# Selecting from crystals that contain niobium by Young's modulus

Which of 10 crystals that contain niobium reaches a Young's modulus of 115.51 GPa, within 10.00 GPa? To answer this, the Young's modulus is computed with PET-MAD-S 1.6 in UPET 0.3.1 for one candidate at a time. Earlier calculations already provide the formation energy for every candidate, and these values are collected in the following table.

```
candidate           formation energy (eV/atom)
TaNbVN3 (P-6)                           -1.208
NbV2Mo2C5 (I4/mmm)                      -0.305
NbMo3C2N2 (P3m1)                        -0.417
ZrNbGe4 (F222)                          -0.435
Ti2Nb2C3N (I4/mmm)                      -1.098
Hf2Nb2VC5 (R3m)                         -0.828
HfNbAl6 (C2/m)                          -0.442
NbSi3Ge2C2 (P3m1)                        0.301
HfTa2Nb3C6 (Cm)                         -0.795
NbMo (CsCl type)                        -0.098
```

The choice is guided by earlier results for crystals that contain niobium, where the Young's modulus is mostly lower when the formation energy is higher.

The first candidate is HfNbAl6, whose Young's modulus comes out as 229.45 GPa. Since the result lies above the target, a crystal with a higher formation energy is taken next: NbMo, at -0.098 eV/atom, which gives 160.98 GPa. A straight line through the last two results puts the target at a formation energy of about 0.130 eV/atom. Of the remaining candidates, NbSi3Ge2C2 comes closest with 0.301 eV/atom, and it gives 120.85 GPa. With this value the crystal meets the requirement, and no further candidates need to be calculated.